## Finding the biaxial strain in its plane that gives ReMoS4 (single layer) a chosen density of states near the Fermi level

The density of states near the Fermi level of ReMoS4 (single layer) should come to 0.590 states/eV per atom, within 0.004 states/eV per atom. The question is which biaxial strain in its plane achieves this. Runs with LDA (VWN) in FLEUR are used to find out. Before these calculations, the structures had been relaxed with PBE. Settings are fixed in advance. They are -1.5, -0.75, 0, +0.75 and +1.5 %, and runs are possible at these only.

At 0 %, the first calculation gives 0.552 states/eV per atom. The value is too low. With only one run, the right direction is unclear. The second run, at −1.5 %, gives 0.503 states/eV per atom. A straight line through the last two runs reaches the target at about +1.16 %. The nearest available setting is +1.5 %. It gives 0.591 states/eV per atom. That is close enough to 0.590 states/eV per atom. No further runs are needed.